Among 8 crystals of space group P-43m, the task is to identify a crystal whose minimum optical phonon frequency equals 110 cm⁻¹ within 3 cm⁻¹. Each candidate in turn is calculated with LDA in VASP.

Each candidate's mean atomic mass is known from the outset and is listed below.

```
candidate,mean atomic mass (u)
In4BiSb3,129
Al4PN3,23
AlGa3P4,45
Na2Ca3Te4,75
ZnCd3S4,66
Si7Ge,34
ZnCd3Te4,114
AlIn3P4,62
```

Among crystals of space group P-43m, earlier results show that those with a higher mean atomic mass mostly have a lower minimum optical phonon frequency. This trend guided the choice of candidates.

The search begins with ZnCd3Te4, for which the calculation gives 39 cm⁻¹. Since the result lies below the target, the next candidate should have a lower mean atomic mass. This is Na2Ca3Te4, with 75 u, and its calculation gives 35 cm⁻¹. With Na2Ca3Te4, the result moved in the direction opposite to the one suggested by the mean atomic mass. The rule of thumb is thus only approximate, and the search proceeds. With the result too low, Si7Ge is chosen next for its lower mean atomic mass of 34 u. It gives 109 cm⁻¹. This crystal therefore meets the target of 110 cm⁻¹, and no further candidates need to be examined.